For TiNiSi (Pnma), which pressure gives a mean nearest-neighbour distance of 2.3784 Å, within 0.0020 Å? We answer this with calculations in GPAW 26.7.0, using PBE. Only the settings 0, 3, 6 and 9 GPa are available for calculation.

The search starts at 0 GPa. The result there is 2.4020 Å. So far the result is too high. Given that pressure usually brings the atoms closer together, the setting on the side indicated is 6 GPa, and it yields 2.3771 Å.

Since this is close enough to 2.3784 Å, the search ends at this point. If we interpolate between the runs, the value of exactly 2.3784 Å corresponds to about 5.69 GPa.